# Zn2GaCuS4 (I-42m): setting the maximum gap near the Fermi level by means of share of S replaced by Br

The question addressed here is which share of S replaced by Br gives Zn2GaCuS4 (I-42m) a maximum gap near the Fermi level of 1.11 eV, with a tolerance of 0.05 eV. The answer is obtained from TPSS calculations in VASP. The atomic positions and cell parameters were fixed at the result of a preceding relaxation with r2SCAN. The set of admissible settings is restricted to 0, 6.25, 12.5 and 25 %.

Starting at 25 %, the value obtained is 0.44 eV.

With the first run placed at the limit of the range and its value below the target, the choice of direction is fixed. The workflow proceeds to 6.25 %, for which the result is 1.10 eV.

This is sufficiently close to 1.11 eV, and the search concludes at this point.